# Picking from crystals that contain rubidium by volume per atom

9 crystals that contain rubidium. Looking for a volume per atom of 29.882 Å³ (within 0.900 Å³). One calculation per candidate, MACE-MPA-0+D3(BJ) in MACE 0.3.16.

Each candidate's mean atomic mass is already available. Here it is.

```
candidate	mean atomic mass (u)
RbK5Br6 (C2/m)	63.37
CsRbAs2O4 (Pmc2_1)	54.03
RbZr2InO6 (I-42m)	47.87
Rb6Br4O (R-3c)	77.13
RbLiTaNbO6 (R3m)	46.23
RbAlH4 (I-4m2)	19.41
Rb2MnF4 (I4/mmm)	43.12
RbLaS2 (R-3m)	72.12
Rb2KNaS6 (Cm)	42.54
```

Earlier results on crystals that contain rubidium: mean atomic mass and volume per atom mostly rise together. A higher mean atomic mass usually means a larger volume per atom. This guides which candidate to try.

1. Started with Rb2MnF4. Got 18.601 Å³.
2. Too low a result points to a higher mean atomic mass, and RbLaS2, at 72.12 u, is calculated next, yielding 30.055 Å³.

The crystal we looked for is found. The search ends.